### Screening of crystals that contain tin for a target formation energy

A formation energy of -0.9632 eV/atom, within 0.0300 eV/atom, is the target for a search among 9 crystals that contain tin. The calculations use rev-vdW-DF2 in Quantum ESPRESSO, one candidate after another. Earlier calculations give the volume per atom of each candidate:

| candidate | structure | volume per atom (Å³) |
|---|---|---|
| MoSn3Te4Se4 | P3m1 | 26.8 |
| SnPbBr4 | R-3m | 35.0 |
| Sc6Sn3Te11Se | Cm | 30.3 |
| W2Sn2Te3Se5 | P3m1 | 25.1 |
| PtSnS4 | P-3m1 | 20.8 |
| PtSnS4 | C2/m | 21.1 |
| Hf2PtSn2Se10 | P3m1 | 24.8 |
| SiSnC2 | R3m | 13.8 |
| SnS | Pmn2_1 | 24.9 |

The search is guided by a trend seen in earlier results for crystals that contain tin: where the volume per atom is larger, the formation energy is mostly lower.

1. For the first candidate, SnS, the formation energy comes out as -0.5718 eV/atom.
2. The value is too high. With a larger volume per atom of 30.3 Å³, Sc6Sn3Te11Se is next and gives -0.9553 eV/atom.

This is the crystal that was looked for, and the search stops here.